We look for a crystal with a band gap of 5.6 eV within 0.2 eV among 12 crystals of three elements. Each candidate gets its own PW91 calculation in ABINIT 10.8.3. We take the crystal structures from an earlier relaxation with PBEsol. Each candidate comes with a known mean atomic mass, listed below.

\begin{tabular}{lr}
\hline
candidate & mean atomic mass (u) \\
\hline
Cd3Te2Se (P-3m1) & 111.90 \\
TaVN2 (P3m1) & 64.98 \\
Au2GeO2 (C2/c) & 99.71 \\
ScInN2 (Pmmn) & 46.95 \\
ZrTiO4 (I-4m2) & 33.85 \\
CoSbO3 (P4mm) & 45.74 \\
Li8HfO6 (R-3) & 22.00 \\
Si2GeO6 (C222) & 24.98 \\
Ti2TaW (F-43m) & 115.13 \\
CsRbCl2 (P4/mmm) & 72.32 \\
YTaO4 (P2/c) & 55.64 \\
LiNbO3 (R-3c) & 29.57 \\
\hline
\end{tabular}

For crystals of three elements, earlier results link a higher mean atomic mass mostly to a smaller band gap. We pick candidates with this in mind.

The first candidate is Ti2TaW, and its band gap comes out as 0.0 eV. We need a lower mean atomic mass and take LiNbO3, with 29.57 u. It returns 2.6 eV. That is too low, so we take a crystal with a lower mean atomic mass: Li8HfO6, with 22.00 u. It gives 5.5 eV. That matches the target 5.6 eV within the tolerance, and the search stops at this crystal after three runs.